**Matching a required formation energy within a set of crystals that contain indium**

Let us find, among 8 crystals that contain indium, one whose formation energy is -0.942 eV/atom within 0.030 eV/atom. We calculate the candidates one by one with r2SCAN+D4 in the unnamed plane-wave code. From earlier calculations we already know the volume per atom of every candidate:

```json
[
  {"candidate": "In5SbAsP3", "structure": "R3m", "volume per atom (Å³)": 27.788},
  {"candidate": "In2AsP", "structure": "R3m", "volume per atom (Å³)": 26.825},
  {"candidate": "Ga3InSe2S2", "structure": "P3m1", "volume per atom (Å³)": 24.383},
  {"candidate": "InAg3O2", "structure": "Cmme", "volume per atom (Å³)": 17.967},
  {"candidate": "GaInS2", "structure": "P6_3mc", "volume per atom (Å³)": 24.054},
  {"candidate": "Na2InAgO2", "structure": "I4mm", "volume per atom (Å³)": 16.790},
  {"candidate": "In4Sb3As", "structure": "P-43m", "volume per atom (Å³)": 33.147},
  {"candidate": "Be2InCuS4", "structure": "I-42m", "volume per atom (Å³)": 17.423}
]
```

Earlier results for crystals that contain indium show that those with a larger volume per atom mostly have a higher formation energy. We use this to guide the choice. The first candidate is InAg3O2. Its formation energy comes out as -0.246 eV/atom. Since the result exceeds the target, the next candidate has a smaller volume per atom. This is Na2InAgO2 (16.790 Å³), which gives -0.931 eV/atom. This crystal fits the target, and the search is done.